Using VASP 6.6.1 with PBEsol, we searched for the pressure that brought the lattice parameter b of WC3O8 (C2) to 6.029 Å, within a tolerance of 0.010 Å. Only the settings 0, 4, 8 and 16 GPa were available for the calculations.

At 4 GPa, the initial run resulted in 5.951 Å.

The result was too low, so the next setting was taken on the side indicated by the relation that pressure usually shortens the lattice parameters. 0 GPa was then calculated, giving 6.024 Å.

With this value within the tolerance, the search ended.